At which share of Ca replaced by La does Ca (fcc) attain a density of 2.7 g/cm³, to within 0.3 g/cm³? This was determined from PBEsol calculations performed with VASP. Calculations are available only at the following settings: 0, 25, 50, 75 and 100 %.

An initial calculation at 100 % yields 6.8 g/cm³. The first run used the extreme setting and returned a value that was too high. This left settings on a single side of it, of which 50 % was tried next. The result was 4.0 g/cm³. From a linear estimate based on the last two runs, the target should be reached near 27 %. The run at 25 %, the nearest available setting, gives 2.7 g/cm³. The result is within the tolerance, so no further runs were required.